The question is which pressure brings the maximum atomic spin moment of CrN (I4/mmm) to 2.10 μB, within 0.01 μB. Calculations with PBEsol in VASP answer it. The available settings are limited to 0, 2.5, 5 and 10 GPa.

Starting at 0 GPa, the calculation gives 2.13 μB. Run one sat at the edge of the available settings and came out too high. With one side left to search, 5 GPa is next. Result: 2.08 μB. The last two runs, joined by a straight line, put the target near 3.0 GPa. The run at 2.5 GPa, the closest setting available, gives 2.10 μB. The result lies within tolerance. Total: three runs.